This part of the data set asks at which biaxial strain in the (0001) plane the volume per atom of Si5Sn (P3m1) reaches 21.70 Å³, within 0.08 Å³. The answer comes from calculations with r2SCAN in VASP. The data set contains runs for -2.4, -1.2, 0, +1.2 and +2.4 %, and for no other settings.

At +1.2 %, the first calculation gives 22.74 Å³.
We know that stretching a crystal usually gives it more volume. With the value so far too high, the next run is placed at −1.2 %. It gives 21.89 Å³.
Moving further in the same direction, the run at −2.4 % gives 21.47 Å³.
No available setting gives a result close enough to 21.70 Å³. The target lies between the results of two neighbouring settings, −2.4 % and −1.2 %, and neither is within the tolerance. −1.2 % comes closest, with 21.89 Å³. On a straight line between the two results, the target falls at about −1.7 %.